Finding the biaxial strain in the (0001) plane that gives Si3N4 (P31c) the wanted band gap

The question for Si3N4 (P31c) is at which biaxial strain in the (0001) plane its band gap reaches 4.869 eV, within 0.030 eV. I am answering it with PBEsol calculations in VASP. I can only run calculations at the following settings: -3, -2, -1 and 0 %.

My first calculation was at 0 %. The result is 4.516 eV. First run: extreme setting, value too low. Remaining settings lie on one side. Run at -2 % gives 4.875 eV. This result lies within the tolerance, and I ended the search at this point.